This section seeks the share of Cs replaced by Rb at which CsO (Immm) attains a lattice parameter a of 4.22 Å, to within 0.01 Å, using PBE+D3(BJ) as implemented in the unnamed code. Calculations are available only at 0, 16.7, 50, 83.3 and 100 %, so the answer can be given only in terms of these settings.

Starting at 0 %, the first run returns 4.33 Å. The opening run used a setting at the limit of the range, and its value turned out to be too high. This left only one side of the range open, so the search moved on to 50 %, where the value was 4.25 Å. A linear estimate from the two latest runs gives about 69 % for the target, and the nearest available setting, 83.3 %, produces 4.22 Å. This falls within the tolerance around the target of 4.22 Å, so the search closes after three runs.